At which strain along [100] under uniaxial stress does the volume per atom of HfSnO4 (Cmmm) equal 12.21 Å³, within 0.02 Å³? Calculations with PBEsol in VASP settle it. The search is limited to -2.4, -1.2, 0, +1.2 and +2.4 %. Runs cannot be made at any other setting.

A first calculation at 0 % gives 12.31 Å³.

The value so far is too high. It is known that stretching a crystal usually gives it more volume. The next setting is therefore -1.2 %. It gives 12.21 Å³.

That is close enough to 12.21 Å³. No further runs are needed.